# Screening crystals that contain cadmium by minimum direct gap

Using PBEsol in Quantum ESPRESSO, we go through 11 crystals that contain cadmium one at a time, looking for a minimum direct gap of 1.40 eV within 0.05 eV.

Here is the volume per atom for each candidate, taken from earlier calculations.

```
candidate,volume per atom (Å³)
ZnCdPbSe3 (P3m1),28.88
BeCdSeS (R3m),20.68
ZnCd4Se2S3 (Imm2),24.79
Cd2As2O7 (C2/m),13.93
In2CdSe4 (I-4),28.04
Zn5Cd2S7 (R3m),20.68
MgZnCdSe3 (P3m1),25.52
Cd3Hg2S5 (I-4m2),25.08
Cd2BrCl3 (P-6m2),30.12
MgCdTe2 (R3m),33.85
CdPbS2 (Pmn2_1),23.59
```

Earlier results give a guide for crystals that contain cadmium: when the volume per atom is larger, the minimum direct gap is mostly smaller.

The first candidate, ZnCd4Se2S3, comes out at 0.66 eV. Since the result is below the target, we pick Cd2As2O7, with a smaller volume per atom of 13.93 Å³. Result: 1.98 eV. That is too high, so next we take a crystal with a larger volume per atom: Zn5Cd2S7, whose volume per atom is 20.68 Å³. It gives 1.39 eV. This crystal meets the target, and we stop after three runs.